The task is to find the pressure at which NiSi (Pnma) has a density of 6.17 g/cm³, to within 0.01 g/cm³. The calculations use PBEsol in VASP. For this question, results exist at 0, 1.5, 3, 4.5 and 6 GPa only.

The first run, at 0 GPa, gives 6.10 g/cm³.
Because pressure raises the density, a result that is too low tells us which side to search on. The next run uses 1.5 GPa and gives 6.15 g/cm³.
Since the last step helped but fell short, we move further, to 3 GPa, where the value is 6.20 g/cm³.
The search ends without a match. Settings 1.5 GPa and 3 GPa sit next to each other and their results enclose 6.17 g/cm³, yet both fall outside the tolerance. The best available choice is 1.5 GPa, giving 6.15 g/cm³, and a straight line between the two results would reach the target near 2.1 GPa.